The aim was to find the biaxial strain in the (001) plane at which the mean nearest-neighbour distance of Pb2SeS (P4/mmm) reached 3.036 Å, within 0.004 Å. This was determined by calculations with PBE+SOC in VASP 6.6.1. At no setting other than -2.25, -1.5, -0.75 and 0 % was a run possible.

The first run, at 0 %, gave 3.048 Å.

The result up to this point was too high. Because stretching a crystal usually moves its atoms apart, the setting was changed to -1.5 %. This gave 3.005 Å.

From the last two runs, a linear estimate placed the target at roughly -0.42 %. The nearest setting available was -0.75 %, which gave 3.028 Å.

No setting met the tolerance. The target of 3.036 Å fell between the results for the neighbouring settings -0.75 % and 0 %, yet both missed it. -0.75 % came closest, at 3.028 Å. Linear interpolation between the two placed the target at about -0.45 %.